Among 10 oxygen vacancies in crystals that contain oxygen, we seek a defect formation energy of 5.213 eV, allowing a deviation of 0.090 eV. Calculations with PBEsol in VASP proceed one candidate at a time.

The table below lists the maximum shift of a host atom for every candidate, taken from earlier calculations.

```
candidate,crystal structure,defect,max. shift of a host atom (Å)
Rb2WO4,C2/m,"O vacancy (site 1 of 3), cell of 27 atoms",0.35
BaO2,Immm,"O vacancy, −1.6% biaxial strain in the (100) plane, cell of 23 atoms",0.49
ZrHf2TiO8,I-42m,"O vacancy (3-fold site), cell of 23 atoms",0.24
NiP2O6,P-31m,"O vacancy, cell of 26 atoms",0.11
Ga4GeO8,C2/m,"O vacancy (next to 4 Ga), cell of 25 atoms",0.46
Zr3HfO8,P-42m,"O vacancy (next to 1 Hf and 1 Zr), cell of 23 atoms",0.10
CoSnBi2O6,R3,"O vacancy (site 2 of 2), cell of 29 atoms",0.23
SiGeO4,P-42_1m,"O vacancy (next to 1 Ge and 2 Si), cell of 23 atoms",0.45
YScSi2O7,C2,"O vacancy (site 3 of 4), cell of 32 atoms",0.31
SiGe2SnO8,Cmmm,"O vacancy (next to 1 Ge, 1 Si and 1 Sn), cell of 23 atoms",0.50
```

The choice of the next candidate follows a trend seen in earlier results for oxygen vacancies in crystals that contain oxygen: a larger maximum shift of a host atom mostly comes with a lower defect formation energy.

For the O vacancy in Ga4GeO8, our first candidate, the calculation yields 4.654 eV. We are below the target and move to the O vacancy in SiGeO4, whose maximum shift of a host atom of 0.45 Å is smaller. This gives 5.214 eV. The crystal therefore satisfies the condition, and the search stops here.